For Zn4TeSeS2 (Cm), the thickness of a film with (010) faces was sought at which the electron affinity equalled 3.96 eV to within 0.03 eV. All runs used LDA in CP2K. Before these calculations, all structures were relaxed with PBE. No runs could be made outside the settings 4, 6.1, 8.1 and 10.1 Å.

The starting point was 8.1 Å. The result was 3.87 eV. The first value was below the target. A probe at 10.1 Å was made next and yielded 3.97 eV. The result met the target of 3.96 eV within the tolerance, so no further runs were made.